The task is to find which of 8 crystals of space group R-3m has a band gap of 4.01 eV, within 0.20 eV. The band gap is calculated for one candidate at a time with r2SCAN in VASP 6.6.1. A prior relaxation with PBE+D3(BJ) provided the crystal structures for these calculations. The mean atomic mass of each candidate is already known and is listed below.

| candidate | mean atomic mass (u) |
|---|---|
| ZrNCl | 46.9 |
| NiTe | 93.1 |
| HfIN | 106.5 |
| CdCl2 | 61.1 |
| CaCl2 | 37.0 |
| Bi2Se3 | 131.0 |
| Sb2Te2Se | 115.5 |
| Y2Se3 | 82.9 |

Among crystals of space group R-3m, a higher mean atomic mass mostly goes with a smaller band gap, according to earlier results. This guides the choice of candidates.

The search starts with HfIN, which gives 1.20 eV. The result is too low, so the next candidate has a lower mean atomic mass: CdCl2, with 61.1 u. It gives 4.09 eV. This crystal is the one that was looked for, and the search ends after two runs.